The task is to find, among 8 crystals of space group R3m, one with an elastic constant C12 of 26.98 GPa, within 3.00 GPa. Candidates are calculated one after another with PET-OMat-S in UPET 0.3.1. For each candidate, the mean nearest-neighbour distance is available from earlier calculations:

\begin{tabular}{lr}
\hline
candidate & mean nearest-neighbour distance (Å) \\
\hline
CrWMoC2 & 2.060 \\
Ga3In4Sb6As & 2.722 \\
Al6GaSb2As5 & 2.509 \\
Si3Ge5Sn2 & 2.484 \\
Y3Sc3AlN7 & 2.292 \\
MgMnAs2 & 2.432 \\
CaMgSi2Ge2 & 2.624 \\
AlBSbN & 1.854 \\
\hline
\end{tabular}

Earlier results for crystals of space group R3m show that those with a larger mean nearest-neighbour distance mostly have a lower elastic constant C12, and we use this to guide the choice.

1. The first candidate is Si3Ge5Sn2, and its elastic constant C12 comes out as 30.89 GPa.
2. The result is too high. Going to a larger mean nearest-neighbour distance leads us to CaMgSi2Ge2 (mean nearest-neighbour distance 2.624 Å), with a result of 39.10 GPa.
3. CaMgSi2Ge2 does not follow the rule of thumb, since its result lies further from the target. So the mean nearest-neighbour distance is not all that counts, and the search continues. Since the result is above the target, the next candidate should have a larger mean nearest-neighbour distance. We choose Ga3In4Sb6As (2.722 Å), which gives 26.86 GPa.

With this result inside the tolerance, the search stops here, after three runs.